At what biaxial strain in the (001) plane does the c-axis lattice thermal conductivity at 300 K of SnO2 (rutile) reach 50.18 W/(m K), to within 0.20 W/(m K)? We answer this with calculations using PBEsol in Quantum ESPRESSO. We can carry out runs at -0.75, 0, +0.75 and +1.5 % and at no other settings.

The first run, at −0.75 %, gives 46.79 W/(m K).

An extreme setting was used first, and it produced a value below what we want. The search can only go one way from there. The next run, with +0.75 %, gives 50.15 W/(m K). This is within the tolerance, and the search ends here after two runs.